# Screening crystals that contain tin for a target volume per atom

Which of 12 crystals that contain tin reaches a volume per atom of 12.0 Å³, within 0.5 Å³? To answer this, the volume per atom is computed with PBE in Quantum ESPRESSO 7.5 for one candidate at a time. Each candidate's mean atomic mass is already known and serves as a guide. The values are listed below.

\begin{tabular}{lr}
\hline
candidate & mean atomic mass (u) \\
\hline
Sn2Sb2O7 (Fd-3m) & 53.9 \\
SiGeSn2O8 (P1) & 38.8 \\
BaIn4Sn3 (P4/mmm) & 119.1 \\
SnSiO4 (I-4) & 35.1 \\
CoRuSn2 (P2\_1) & 99.4 \\
ScMn5Sn2C2 (I4/mmm) & 58.1 \\
CuPdSn8 (C222) & 112.0 \\
Si2GeSn2CN8 (Pm) & 35.0 \\
LiLaSn2O6 (P4/mmm) & 47.9 \\
HfW2SnO10 (Cm) & 58.9 \\
SnCN2 (R-3m) & 39.7 \\
Zn4SiSnO8 (F-43m) & 38.3 \\
\hline
\end{tabular}

For crystals that contain tin, a higher mean atomic mass has mostly been found together with a larger volume per atom in earlier results. The search uses this to decide which candidate to calculate next.

The search starts with SiGeSn2O8, and the calculation gives 18.8 Å³.

Since the result lies above the target, a crystal with a lower mean atomic mass is taken next: Si2GeSn2CN8, at 35.0 u, which gives 12.1 Å³.

This crystal is therefore the one the search was looking for, and the search ends after two runs.